For YC2 (I4/mmm), the goal is a volume per atom of 13.22 Å³ within 0.06 Å³, and PBE calculations in VASP are used to find the pressure that achieves it. Runs were possible at 0, 3, 6 and 12 GPa and at no other settings, which limits the question to these points.

At 0 GPa, the initial run gives 13.94 Å³.

The value so far was too high. Because pressure lowers the volume per atom, the next run used 6 GPa, which gave 13.26 Å³.

This meets the target of 13.22 Å³ within the tolerance, and the search stops.